Question: which of 12 crystals of three elements has a Young's modulus of 116.2 GPa, within 4.0 GPa? The Young's modulus is calculated for one candidate at a time with PET-OMat-S+D3(BJ) in UPET 0.3.1. The table below lists the volume per atom of each candidate, taken from earlier calculations.

| candidate | structure | volume per atom (Å³) |
|---|---|---|
| Cd2TeS | P-4m2 | 29.7 |
| Ga2InAs3 | P3m1 | 24.8 |
| WMo3S8 | Cm | 17.5 |
| VRuSb | half-Heusler | 17.8 |
| TaAsBr8 | P2/m | 29.8 |
| In5As3N2 | C2 | 22.4 |
| Cd4HgS5 | R3m | 25.3 |
| AlGa4As5 | Cm | 22.9 |
| GaIn4P5 | Cm | 24.4 |
| Sb6Te8Se | Cm | 31.1 |
| ScInN2 | Pmmn | 12.0 |
| CdPbI4 | P3m1 | 38.4 |

Earlier results for crystals of three elements show that those with a larger volume per atom mostly have a lower Young's modulus. This guides the choice of candidates. First up is ScInN2, at 274.4 GPa. With the result too high, the search moves to Cd2TeS, whose volume per atom is 29.7 Å³, a larger value. It yields 36.4 GPa. Drawing a straight line through the last two points places the target near a volume per atom of 23.8 Å³. GaIn4P5 (24.4 Å³) is nearest among those left and gives 86.7 GPa. From the last two results, a linear estimate calls for a volume per atom of roughly 21.3 Å³. Next is In5As3N2, with 22.4 Å³, returning 83.1 GPa. The result for In5As3N2 moved away from the target, against the rule of thumb, so volume per atom is not all that counts. The search continues. With the result too low, the search moves to VRuSb, whose volume per atom is 17.8 Å³, a smaller value. It yields 119.0 GPa. That matches the target of 116.2 GPa, and the search ends after five runs.